**Worked solution: a target volume per atom among crystals that contain niobium**

I want to find, among 10 crystals that contain niobium, one with a volume per atom of 9.299 Å³ within 0.300 Å³. Each candidate is calculated separately with PBEsol in VASP.

The mean atomic mass of each candidate is already known and listed below.

\begin{tabular}{lrr}
\hline
candidate & structure & mean atomic mass (u) \\
\hline
Li4LaNbN4 & P2/m & 32 \\
TaNbN2 & P4/mmm & 75 \\
NbAg3Se4 & Ima2 & 92 \\
Li7NbO6 & R3 & 17 \\
CaNb2PbO6 & P4mm & 53 \\
NbPt3 & P6\_3/mmc & 170 \\
Nb2CuBiO6 & Pmm2 & 55 \\
Nb2AsP & Pmn2\_1 & 73 \\
NbNO & I4\_1md & 41 \\
Nb3W & R-3m & 116 \\
\hline
\end{tabular}

Earlier results for crystals that contain niobium show that those with a higher mean atomic mass mostly have a larger volume per atom. I use this to choose the next candidate.

My first choice is NbPt3, which gives 15.370 Å³. The result is above the target. Next I try Nb3W, whose mean atomic mass is lower (116 u), and obtain 16.896 Å³. The value for Nb3W moved the wrong way. The mean atomic mass is clearly not the only thing that counts, and I continue. To bring the value down I need a lower mean atomic mass, so I calculate Li4LaNbN4 (32 u) and find 11.089 Å³. The value is too high, so the next candidate is Li7NbO6, with a lower mean atomic mass of 17 u. It yields 9.152 Å³. With this I have found the crystal for the target of 9.299 Å³ after four runs.